**Finding the biaxial strain in the (11-20) plane that gives WSi2 (P6_222) a target density**

This workflow looks for the biaxial strain in the (11-20) plane that brings the density of WSi2 (P6_222) to 10.178 g/cm³, with a tolerance of 0.030 g/cm³. The calculations use r2SCAN+rVV10 in VASP 6.6.1. The set of settings for which runs can be carried out is fixed to -2, -1, 0, +1 and +2 %.

The search starts at 0 %, where the result is 10.012 g/cm³. The current result is too low. Since stretching a crystal usually lowers its density, the next setting is chosen on the side that corrects this, which is -2 %. It gives 10.315 g/cm³.

A linear estimate from the last two results places the target near -1.1 %. The next run is therefore at -1 %, the closest setting available, and it gives 10.162 g/cm³. That is close enough to the target of 10.178 g/cm³, and the search stops after three runs.